We used UPET 0.3.1 with PET-OMat-S to work out which strain along [100] under uniaxial stress gave La2SnPbS6 (P2_1/c) a volume per atom of 25.68 Å³, allowing 0.02 Å³ either way. Only the settings -3.6, -2.4, -1.2 and 0 % are admissible for the calculations.

The first run, at 0 %, gave 25.77 Å³.

At this point the value was too high. We knew that stretching a crystal usually gives it more volume, so we moved to −1.2 %, which gave 25.67 Å³.

That fell inside the tolerance, and we were done after two runs.

For exactly 25.68 Å³, interpolating between the runs gave a setting of about −1.08 %.